**Search among crystals of space group Pm for a given longitudinal speed of sound**

This entry seeks a crystal with a longitudinal speed of sound of 4.57 km/s, within 0.09 km/s, among 13 crystals of space group Pm. Each candidate is calculated in turn with MACE-MPA-0, using MACE. The table below lists the mean nearest-neighbour distance for each candidate, taken from earlier calculations.

```json
[
  {"candidate": "ZrPt7Si8", "mean nearest-neighbour distance (Å)": 2.45},
  {"candidate": "Al7BSb4As4", "mean nearest-neighbour distance (Å)": 2.47},
  {"candidate": "Al3GaInAs2P3", "mean nearest-neighbour distance (Å)": 2.43},
  {"candidate": "Zr2TiWSi4", "mean nearest-neighbour distance (Å)": 2.52},
  {"candidate": "NiIrSi2", "mean nearest-neighbour distance (Å)": 2.34},
  {"candidate": "Ga4Sb2AsP", "mean nearest-neighbour distance (Å)": 2.48},
  {"candidate": "Al6As4PN", "mean nearest-neighbour distance (Å)": 2.28},
  {"candidate": "Pt3IrSi2Ge2", "mean nearest-neighbour distance (Å)": 2.47},
  {"candidate": "CoNi2RuGe4", "mean nearest-neighbour distance (Å)": 2.39},
  {"candidate": "GaIn5SbAs4P", "mean nearest-neighbour distance (Å)": 2.63},
  {"candidate": "PdPt3Si4", "mean nearest-neighbour distance (Å)": 2.43},
  {"candidate": "Zn3Ag3GeSn", "mean nearest-neighbour distance (Å)": 2.78},
  {"candidate": "Ni2Ru2Si3Ge", "mean nearest-neighbour distance (Å)": 2.39}
]
```

The choice is guided by earlier results for crystals of space group Pm, in which a larger mean nearest-neighbour distance is mostly accompanied by a lower longitudinal speed of sound.

The first candidate is Ga4Sb2AsP, with a longitudinal speed of sound of 4.34 km/s. The value lies below the target, so ZrPt7Si8, whose mean nearest-neighbour distance of 2.45 Å is smaller, is calculated next, giving 4.65 km/s. ZrPt7Si8 meets the target with 4.65 km/s, after two runs.